We seek the thickness of a film with (11-20) faces at which the mean nearest-neighbour distance of NaBeAs (P6_3/mmc) reaches 2.3098 Å within 0.0040 Å, using calculations with PBEsol in VASP 6.6.1. Computations were restricted to 3.8, 5.7, 7.6 and 9.6 Å.

The calculation at 5.7 Å comes first and gives 2.3559 Å. The result is above the target. To find the direction, a second run is made at 7.6 Å, which gives 2.3567 Å. Wrong direction, so we turn to 3.8 Å, on the other side, which gives 2.3079 Å. This lies within tolerance, so the search stops after three runs.

The table below gives every run in chronological order.

```
thickness (Å)	mean nearest-neighbour distance (Å)
5.7	2.3559
7.6	2.3567
3.8	2.3079
```